Using PBE+D3(BJ) as run in VASP, calculations are performed for Bi2Sb2Te3S3 (Cm) at several values of the biaxial strain in the (010) plane until its strain normal to the plane lies within 0.10 % of 1.03 %. Runs can be carried out only at -2, -1, +1 and +2 %, so the answer has to be found among these settings.

The first calculation, at +2 %, gives -1.10 %.

So far the value is too low. Since a crystal that is stretched in a plane usually gets thinner across it, the next setting should lie on the side that corrects this, and +1 % was chosen. It gave -0.57 %.

A linear estimate from the last two points puts the target at roughly -2.0 %. The next run is therefore made at -2 %, the nearest available setting, and gives 1.29 %.

Since the results at -2 % and +1 % bracket the target, a setting between them, -1 %, is tried next and gives 0.64 %.

Between the neighbouring settings -2 % and -1 %, the result passes through the target of 1.03 %, but neither setting itself lies within the tolerance. A straight line between their results suggests the target would be reached at about -1.6 %. The closest actual result is that of -2 %, namely 1.29 %.